## Strain along [110] under uniaxial stress and the volume per atom of SiC (zinc blende)

Target: a volume per atom of 10.354 Å³ for SiC (zinc blende), within 0.020 Å³. Variable: strain along [110] under uniaxial stress. Method: PET-MAD-S 1.6 in UPET. The calculations can be done at -2.4, -1.2, 0, +1.2 and +2.4 % and at no other setting.

At −2.4 %, the first run gives 10.169 Å³. Because stretching a crystal usually gives it more volume and the current value is too low, the next setting to try is 0 %. This yields 10.345 Å³. That meets the tolerance, and the search stops after two runs.